# Searching among bromine-doped crystals for a target substitution energy

The question is which of 11 bromine-doped crystals reaches a substitution energy of 6.5 eV, to within 0.1 eV. Each candidate is calculated in turn using r2SCAN in VASP.

The distance to the site's neighbours of each candidate is known from earlier calculations and is listed in the table below.

```
candidate   crystal structure                      defect  mean distance to neighbours (Å)
Cd5Te2SeS2                R3m  Br-doped, cell of 30 atoms                            2.925
Cd3TeSe2                P-3m1  Br-doped, cell of 24 atoms                            3.051
ScS                 rock salt  Br-doped, cell of 32 atoms                            2.835
MgHgSe2                   R3m  Br-doped, cell of 28 atoms                            2.927
HfC                 rock salt  Br-doped, cell of 32 atoms                            2.546
LaTe                rock salt  Br-doped, cell of 32 atoms                            3.245
PdSe2                    Pa-3  Br-doped, cell of 24 atoms                            2.776
Hg2SeS                   P3m1  Br-doped, cell of 36 atoms                            2.995
Li3PO4                 Pmn2_1  Br-doped, cell of 32 atoms                            2.265
Re3MoTe4S4                R3m  Br-doped, cell of 24 atoms                            2.518
CdZnS2                   P3m1  Br-doped, cell of 36 atoms                            2.795
```

The next candidate was chosen using a trend from earlier results for bromine-doped crystals: a larger distance to the site's neighbours mostly goes with a lower substitution energy. The first calculation, for Br-doped HfC, gives 2.7 eV. This is too low, so a crystal with a smaller distance to the site's neighbours is next: Br-doped Li3PO4, whose distance to the site's neighbours is 2.265 Å. It gives 6.5 eV. The target is met by Br-doped Li3PO4, with 6.5 eV. The search took two runs.